This section finds the biaxial strain in the (001) plane giving Ge2SnN4 (Imma) a minimum direct gap of 1.09 eV, within 0.03 eV, using PBEsol calculations in VASP 6.6.1. Calculations are available only at -2, -1, 0, +1 and +2 %.

A first calculation at 0 % gives 0.73 eV. This is too low. A single run does not show which direction raises the value, so a second run is made at -1 %. It gives 0.90 eV. A straight line through the last two runs reaches the target at about -2.1 %. The nearest available setting is -2 %, which gives 1.08 eV. This value meets the target within the tolerance, and the search is finished after three runs.